This search covers 12 crystals that contain calcium. We seek a Debye temperature of 338.3 K within 20.0 K. Each candidate is calculated in turn with PET-OMat-S in UPET 0.3.1. Known values of mean nearest-neighbour distance from earlier calculations:

| candidate | mean nearest-neighbour distance (Å) |
|---|---|
| Ca2TiVO6 (P4/mmm) | 2.088 |
| CaClF (P4/nmm) | 2.579 |
| CaCu2SnSe3S (Cm) | 2.445 |
| SrCaLiPt (Cm) | 2.824 |
| CaY2TeSe3 (Pm) | 2.894 |
| CaPd4O8 (R-3m) | 2.082 |
| CaMnCoP2 (I-4m2) | 2.384 |
| CaCuBi (half-Heusler) | 2.903 |
| Ca3Ag3AsP2 (P-62c) | 2.788 |
| CaAg3 (Cu3Au type) | 3.115 |
| CaCdO2 (P-4m2) | 2.247 |
| Ca2TiMnO6 (P4/mmm) | 2.062 |

For crystals that contain calcium, mean nearest-neighbour distance and Debye temperature mostly move in opposite directions in earlier results. A larger mean nearest-neighbour distance therefore suggests a lower Debye temperature.

A first calculation, for Ca2TiMnO6, gives 738.0 K. This is too high, so a crystal with a larger mean nearest-neighbour distance is next: CaY2TeSe3, with 2.894 Å. It gives 246.2 K. Linear estimate: a mean nearest-neighbour distance of about 2.738 Å. Nearest remaining candidate: Ca3Ag3AsP2, at 2.788 Å. Result: 326.3 K. The result is close enough to 338.3 K, so this is the crystal looked for.